The pressure is sought at which Sb2TeSe2 (R-3m) has a band gap of 0.161 eV, within 0.010 eV, using calculations with LDA in FLEUR. All structures used here had previously been relaxed with HSE06+D3. Calculations are available only at 0, 0.5, 1 and 2 GPa.

The first run, at 0 GPa, gives 0.425 eV. The value from the first run, made at an extreme setting, exceeds the target. With the search thus confined to one side, 0.5 GPa follows and gives 0.340 eV. A linear estimate from the last two runs puts the target near 1.55 GPa. The closest setting available is 2 GPa, which gives 0.165 eV. This lies within the tolerance, and the search ends after three runs.

The following table gives all runs in the order of their execution.

```
pressure (GPa),band gap (eV)
0,0.425
0.5,0.340
2,0.165
```